## Matching a desired minimum direct gap within a set of crystals of space group P3m1

We wish to identify which of 8 crystals of space group P3m1 comes within 0.06 eV of a minimum direct gap of 2.71 eV. Each candidate is calculated separately in GPAW with PBEsol+SOC. The geometry of each crystal was fixed in advance by a relaxation with PBE.

The table below gives the mean atomic mass of each candidate, which is known in advance.

| candidate | mean atomic mass (u) |
|---|---|
| AlBN2 | 16.45 |
| ScGaN2 | 35.67 |
| TiSiC2 | 24.99 |
| GaAlN2 | 31.18 |
| AlGa2B3N6 | 23.57 |
| GaInN2 | 53.14 |
| ZrSiC2 | 35.83 |
| HfSiC2 | 57.65 |

Among crystals of space group P3m1, a higher mean atomic mass has mostly gone together with a smaller minimum direct gap in earlier results. This helps us decide which candidate to try next. To begin with, we calculate AlBN2 and find a minimum direct gap of 4.72 eV. The result lies above the target. We therefore turn to ZrSiC2, which has a higher mean atomic mass of 35.83 u, and obtain 1.16 eV. A straight line through the last two results places the target at a mean atomic mass of about 27.39 u. Of the remaining candidates, TiSiC2 comes nearest, with 24.99 u, and it gives 1.29 eV. Since the value is too low, the next candidate should have a lower mean atomic mass. We take AlGa2B3N6 (23.57 u) and find 2.69 eV. Since the value lies within the tolerance, this is the crystal we set out to find. In total the search required four runs.